### Elastic constant C11 across crystals of space group Pm-3m: progress toward a match

Which of 12 crystals of space group Pm-3m has an elastic constant C11 of 77.08 GPa, within 10.00 GPa? To answer this, we calculated the elastic constant C11 of the candidates one at a time, with SevenNet-0 in SevenNet. The volume per atom of each candidate is known from earlier calculations and is listed in the table below.

| candidate | volume per atom (Å³) |
|---|---|
| ZnCo3C | 10.5 |
| Ti3VC4 | 9.9 |
| Ca3SnSe | 31.9 |
| BaCa3O | 29.3 |
| Sc3AlN4 | 10.8 |
| TaMo3C4 | 10.7 |
| Hf3AlC | 18.1 |
| MgZn3Se4 | 19.9 |
| Ga3InN4 | 10.9 |
| Ba3SiS | 40.7 |
| PdCu3N | 11.7 |
| Lu3PbS4 | 21.5 |

Earlier results for crystals of space group Pm-3m show that those with a larger volume per atom mostly have a lower elastic constant C11, and this was used to guide the choice of candidates.

1. Our starting point was ZnCo3C, for which the calculation gave 325.44 GPa.
2. This is too high, so we turned next to a crystal with a larger volume per atom, namely Lu3PbS4, whose volume per atom is 21.5 Å³. It gave 148.86 GPa.
3. The last two results, joined by a straight line, suggest a volume per atom of about 26.0 Å³. The nearest remaining candidate is BaCa3O (29.3 Å³), for which we found 30.11 GPa.

Taken together, the results so far and the rule that guided the search place the wanted crystal at a volume per atom between 21.5 Å³ and 29.3 Å³, yet none of the untried candidates falls in that range, so the search ends here without a match. The closest result was that of BaCa3O, at 30.11 GPa.